Using PBEsol+D3 in SIESTA 5.4.2, we search for the strain along [0001] under uniaxial stress that gives MgZnSe2 (P3m1) a volume per atom of 24.44 Å³, within 0.01 Å³. The choice is limited to 0, +0.75, +1.5 and +2.25 %, because runs were possible only at these settings.

The search begins at 0 %, and the result there is 24.24 Å³.
Up to this point the value was too low. It is known that stretching a crystal usually gives it more volume, so the search moved to +1.5 % and obtained 24.37 Å³.
A linear estimate based on the last two runs points to about +2.31 %. We therefore run at +2.25 %, the closest available setting, and obtain 24.44 Å³.
This meets the target within the tolerance, which ended the search.